Picking a candidate from crystals of space group Pmm2 that contain germanium by bulk modulus

The question is which of 14 crystals of space group Pmm2 that contain germanium has a bulk modulus of 150.5 GPa, within 7.0 GPa. We calculate the bulk modulus one candidate at a time with MACE-MPA-0 in MACE.

Here is the formation energy of each candidate, taken from earlier calculations:

```
candidate       formation energy (eV/atom)
PdPt5Si5Ge                         -0.5443
HfSi2Ge2Sn3O16                     -2.1936
Si11Ge                              0.0037
Si2Ge3Pb2C                          0.3478
Si2Ge3SnPbC                         0.3120
TiSi2Ge4SnO16                      -2.1652
Si3GeSnC3                           0.2029
Zn2Cd2GeSnO8                       -1.5248
GeSnPb3C3                           1.0233
Pd2SiGe                            -0.4251
Ni3Si2Ge                           -0.3507
Ge2SnPb3C2                          0.7919
Ge4SnPb3                            0.1986
NaAgGeO3                           -1.3492
```

Earlier results for crystals of space group Pmm2 that contain germanium show that a higher formation energy mostly goes with a lower bulk modulus. We use that to guide the choice.

First up is Ge2SnPb3C2, with a bulk modulus of 59.4 GPa. Below target, so on to PdPt5Si5Ge, where the formation energy is lower (-0.5443 eV/atom). It gives 178.0 GPa. Linear estimate from the last two results: a formation energy of about -0.2345 eV/atom. Among the candidates left, Ni3Si2Ge is closest (-0.3507 eV/atom) and gives 167.4 GPa. The straight line through the two most recent results hits the target at about -0.0420 eV/atom in formation energy. Nearest remaining is Si11Ge, at 0.0037 eV/atom, giving 84.7 GPa. No hit this time. With a target of 150.5 GPa and the rule we searched by, the formation energy we need lies between -0.3507 eV/atom and 0.0037 eV/atom, and none of the untried candidates falls inside it. This is after four runs. The closest value on record is Ni3Si2Ge's, 167.4 GPa.